At which biaxial strain in the (10-10) plane does the density of Ti4WC5 (R-3m) reach 6.969 g/cm³, to within 0.020 g/cm³? Calculations with PBE in VASP 6.6.1 are used to find out. The choice of settings is limited to 0, +1, +2 and +3 %, and no further values can be calculated.

Starting at 0 %, we obtain 7.068 g/cm³.

As things stand the result is too high. We know that stretching a crystal usually lowers its density, and this points towards +2 %. That setting gives 6.864 g/cm³.

Drawing a straight line through the last two results, we expect the target at about +1.0 %. The nearest setting we can use is +1 %. It gives 6.965 g/cm³.

The result falls within the tolerance, so no further runs are needed. In all, three runs were made.